Calculations with PBEsol in CP2K were used to determine the pressure at which LiZnP (half-Heusler) attains a band gap of 1.04 eV, within 0.01 eV. Within this study, runs can be made at 0, 4, 8 and 12 GPa and at no other setting.

The first run, at 0 GPa, gives 1.20 eV. 8 GPa was tried next, because the first run, made at the end of the range of settings, gave a value that was too high and left candidates on one side only. It gave 1.04 eV. Since this result is within the tolerance, no further runs were needed. In total, the search took two runs.